# Searching among crystals of space group P4/mmm that contain arsenic for a prescribed mean nearest-neighbour distance

Among 12 crystals of space group P4/mmm that contain arsenic, we look for one whose mean nearest-neighbour distance comes to 2.7729 Å within 0.0400 Å, calculating the mean nearest-neighbour distance with PBE in VASP for one candidate after another. What is known in advance is the mean atomic mass of each candidate, set out below.

| candidate | mean atomic mass (u) |
|---|---|
| Ca2CuAsO4 | 35 |
| Hg4As2S | 141 |
| CsSn4As3 | 104 |
| MgCuAsBr | 61 |
| ZnPt5As | 159 |
| GaPt6As | 164 |
| Li2PbAsN | 62 |
| EuPd2As2 | 103 |
| KPd2As2 | 80 |
| Sr2NbAsO6 | 44 |
| CsPb4As3 | 148 |
| InPt6As | 170 |

Previous calculations on crystals of space group P4/mmm that contain arsenic indicate that the mean nearest-neighbour distance is mostly larger where the mean atomic mass is higher. This relation, limited to crystals of space group P4/mmm that contain arsenic, is used to choose the next candidate.

A first calculation, for Ca2CuAsO4, gives 2.1332 Å. This is too low, so a crystal with a higher mean atomic mass comes next: Hg4As2S, whose mean atomic mass is 141 u. It gives 2.8172 Å. The value is above the target, and the next candidate is therefore CsSn4As3, whose mean atomic mass of 104 u is lower. Its result is 3.0654 Å. With CsSn4As3 the result moves away from the target rather than towards it. The mean atomic mass is thus not all that matters, though it still guides the further search. As the last result is too high, we move to MgCuAsBr, whose mean atomic mass is lower at 61 u, and obtain 2.6389 Å. Taking the last two results as lying on a straight line, one expects the target near a mean atomic mass of 75 u. We therefore calculate KPd2As2, whose mean atomic mass of 80 u is the closest left, and obtain 2.7409 Å. That agrees with 2.7729 Å within the tolerance, so this crystal is the one we were looking for.